For Ir2RuWO8 (Cmmm), we vary the biaxial strain in the (010) plane and calculate the volume per atom with PBE in SIESTA until it meets 11.172 Å³, within 0.020 Å³. The search is limited to the settings -1, -0.5, 0, +0.5 and +1 %.

The search begins at 0 %, with a result of 11.070 Å³. Because stretching a crystal usually gives it more volume, a result that is too low points to +0.5 % as the next setting. That run gives 11.162 Å³. This value falls within the tolerance, and the search concludes.